## A search among films that contain selenium for a specified electron affinity

The aim is to find, among 13 films that contain selenium, a crystal whose electron affinity is 1.81 eV to within 0.10 eV. Candidates are calculated one after another using HSE06@PBE in GPAW. The structures used here are those obtained from an earlier relaxation with PBEsol. Previous calculations give the following band gaps for the candidates.

```json
[
  {"candidate": "KNaSe(110)", "crystal structure": "half-Heusler", "film": "10.3 Å", "band gap (eV)": 2.732},
  {"candidate": "MgPbSeS(11-20)", "crystal structure": "R3m", "film": "8.0 Å", "band gap (eV)": 2.427},
  {"candidate": "Zn2HgTe2Se(100)", "crystal structure": "Imm2", "film": "6.4 Å", "band gap (eV)": 2.033},
  {"candidate": "Ga2Se3(010)", "crystal structure": "Cc", "film": "17.5 Å", "band gap (eV)": 2.138},
  {"candidate": "MgCd2HgSe4(010)", "crystal structure": "Cm", "film": "8.6 Å", "band gap (eV)": 2.197},
  {"candidate": "Ta3In3Se4O8(001)", "crystal structure": "–", "film": "8 Å, Se at the surface", "band gap (eV)": 1.167},
  {"candidate": "Zn3SeS2(100)", "crystal structure": "Imm2", "film": "9.6 Å", "band gap (eV)": 3.357},
  {"candidate": "PbSe(001)", "crystal structure": "rock salt", "film": "12.2 Å", "band gap (eV)": 1.251},
  {"candidate": "LiAsSe2(110)", "crystal structure": "C2/m", "film": "16.2 Å", "band gap (eV)": 0.491},
  {"candidate": "Pb3TeSe2(010)", "crystal structure": "P2_1/m", "film": "8.8 Å", "band gap (eV)": 1.381},
  {"candidate": "CdPbSeS(11-20)", "crystal structure": "R3m", "film": "6.0 Å", "band gap (eV)": 2.103},
  {"candidate": "AlAgSe2(110)", "crystal structure": "I-42d", "film": "10.4 Å", "band gap (eV)": 2.651},
  {"candidate": "CsRbSe(100)", "crystal structure": "P4/nmm", "film": "8.6 Å", "band gap (eV)": 2.247}
]
```

For films that contain selenium, previous results indicate that the electron affinity is mostly smaller where the band gap is larger. The choice of candidates is guided accordingly. The first candidate is Pb3TeSe2(010), with an electron affinity of 3.63 eV. The value lies above the target. Moving to a larger band gap, the next choice is KNaSe(110) (band gap: 2.732 eV), with the result 1.75 eV. This is the crystal that was sought, and the search ends here.